# Selecting from crystals that contain indium by bulk modulus

Among 9 crystals that contain indium, which one has a bulk modulus of 141 GPa (within 5 GPa)? We compute candidates singly with SevenNet-l3i5 in SevenNet.

From earlier calculations we already know the formation energy of every candidate. The table collects these values.

| candidate | structure | formation energy (eV/atom) |
|---|---|---|
| InAu2Pd | P3m1 | -0.118 |
| TaInS2O2 | Cmmm | -1.332 |
| MgIn2GeO6 | R3 | -1.816 |
| Nb6InPt | P-4m2 | -0.197 |
| Al2GaInSb4 | R3m | -0.138 |
| ScInN2 | P4/mmm | -0.790 |
| ScAlIn2N4 | Cm | -0.692 |
| Ga3In3TeSe5 | Pm | -0.376 |
| Sc3Al2InN6 | Cm | -1.242 |

We let earlier results guide the choice: for crystals that contain indium, the bulk modulus is mostly lower where the formation energy is higher.

The search begins with InAu2Pd and obtains 95 GPa.

Since the value is too low, we choose ScAlIn2N4, with a lower formation energy of -0.692 eV/atom, and obtain 139 GPa.

This meets the target 141 GPa, so this crystal is the one we look for. The search ends after two runs.